Density of SrO (rock salt) as a function of biaxial strain in the (111) plane

Calculations with PBEsol in Quantum ESPRESSO are used to find the biaxial strain in the (111) plane at which the density of SrO (rock salt) comes to 5.15 g/cm³, allowing a deviation of 0.01 g/cm³. Only the settings -1, -0.5, 0, +0.5 and +1 % are accessible to calculation.

The first run, at 0 %, gives 5.12 g/cm³. At this stage the result is too low. It is known that stretching a crystal usually lowers its density, and the search therefore moves to -1 %, where the value is 5.19 g/cm³. Drawing a straight line through the two most recent results, one expects the target at roughly -0.43 %. At -0.5 %, the nearest setting to this, the value is 5.15 g/cm³. This value lies within the tolerance, so no further runs are needed.